### Finding the biaxial strain in its plane that gives BiSbS3 (single layer) a chosen band gap

At which biaxial strain in its plane does the band gap of BiSbS3 (single layer) reach 1.66 eV, within 0.01 eV? We answer this with GLLB-SC calculations in GPAW. The geometries rest on PBEsol, with which we relax each crystal before the calculations reported here. Our calculations admit no settings other than 0, +0.8, +1.6 and +2.4 %.

A first calculation at 0 % returns 1.75 eV. With the first run at the outermost setting and its value too high, all remaining settings lie on a single side. The calculation therefore continues with +0.8 %, which yields 1.66 eV. Here the result reaches the target of 1.66 eV within the tolerance, and the search ends.